Goal: find the biaxial strain in the (0001) plane at which the electronic permittivity of GaInO3 (P6_3/mmc) reaches 4.44, within 0.01. Calculated with PBEsol in VASP. We can compute at -2, -1, 0, +1 and +2 % and at no other settings.

First run at 0 %: 4.54. Over the target. A second setting is needed, -2 %. Result is 4.44. This is within the tolerance of the target. The search ends.